The aim is to find the share of In replaced by Al at which the shear modulus of In4As3P (Pmm2) reaches 28.2 GPa, within 0.5 GPa. This is determined by calculations with PET-OMAD-S in UPET. Only the settings 0, 25, 50, 75 and 100 % can be used for the runs.

The first setting tested was 50 %, giving 29.6 GPa. The value exceeds the target, and with a single point the direction of change is unknown. A second calculation at 100 % gave 37.2 GPa. This moved away from the target. The direction was therefore reversed, and 25 % gave 28.1 GPa. This is within the tolerance of the target, and the search was ended after three runs. An exact value of 28.2 GPa would be expected at approximately 26.7 %, by interpolation between the runs.